So for PbSe (rock salt), we're looking for the share of Pb replaced by Sn where the density comes out at 7.89 g/cm³, within 0.10 g/cm³. The runs are PBEsol, done in Quantum ESPRESSO 7.5. Runs are possible at 0, 25, 50, 75 and 100 %. That's the full list.

Let's begin at 0 %. We get 8.37 g/cm³. Too high at the extreme setting. So we can drop that end and look only the other way. 50 % is next. The result is 7.35 g/cm³.

The straight line through the last two results reaches the target near 24 %. So next is 25 %, the closest we have. That gives 7.86 g/cm³. This one is within the tolerance. So we are finished. It took three runs.